Here the goal is a mean nearest-neighbour distance of 2.456 Å for TiV4Si3 (I4/mcm), to within 0.003 Å, by adjusting the biaxial strain in the (001) plane. I did the calculations with r2SCAN in the unnamed plane-wave code. My runs are limited to -3, -1.5, 0, +1.5 and +3 %, with nothing in between.

My first run was at +1.5 %, which gives 2.466 Å. The result so far is too high, and stretching a crystal usually moves its atoms apart. That points to -1.5 %, and the run there gave 2.434 Å. A straight line through the last two runs reaches the target at about +0.6 %. The nearest setting I can use is 0 %, which gives 2.455 Å. This is close enough to 2.456 Å, so no further runs were needed.